# Which biaxial strain in the (0001) plane gives the target in-plane stress in NbMo3S8 (P-6m2)

The question is what biaxial strain in the (0001) plane brings the in-plane stress of NbMo3S8 (P-6m2) to 6.00 GPa, give or take 0.70 GPa. It is settled by PBE+D3(BJ) calculations in VASP. The available settings are -3, -1.5, +1.5 and +3 %, and no others.

A first run is made at +3 %. It gives 7.29 GPa. The value so far is too high. Since more stretching needs more tensile stress, the next setting is +1.5 %, on the side this points to. It gives 3.81 GPa. Closest result: +3 %, at 7.29 GPa. It is still outside the tolerance. The target of 6.00 GPa falls between the results for the neighbouring settings +1.5 % and +3 %, and a straight line between them reaches it at about +2.4 %. No setting fits.